# Locating a given minimum direct gap among crystals of four elements

The question addressed was which of 10 crystals of four elements would have a minimum direct gap of 3.69 eV with a tolerance of 0.10 eV. Calculations with PBEsol in the unnamed code were performed on one candidate at a time. Previously calculated values of the formation energy for the candidates were as follows.

\begin{tabular}{lrr}
\hline
candidate & structure & formation energy (eV/atom) \\
\hline
AlGa3AsP3 & Cm & -0.4199 \\
Sc2Ge2Te4Se & Cm & -0.7429 \\
Ca2ZrGeO6 & Amm2 & -2.7556 \\
Mg4CdSe2S3 & R3m & -1.1841 \\
Zn4TeSe2S & P3m1 & -0.5993 \\
AlInCd2O5 & P6\_3/mmc & -1.7066 \\
Li2Al2SeS3 & C2 & -1.2310 \\
AlAuSeS & I2\_12\_12\_1 & -0.5178 \\
YScAl2O6 & P-3m1 & -3.3081 \\
Sc2TaNbO8 & P2 & -3.2093 \\
\hline
\end{tabular}

Earlier work on crystals of four elements had shown a general tendency for a higher formation energy to accompany a smaller minimum direct gap, and the search followed this tendency.

1. For AlInCd2O5, the first candidate, the calculated minimum direct gap was 0.50 eV.
2. The value lay below the target, so the search moved to a lower formation energy. For Sc2TaNbO8, with −3.2093 eV/atom, the calculation gave 3.72 eV.

The crystal was therefore the one sought, and the search concluded.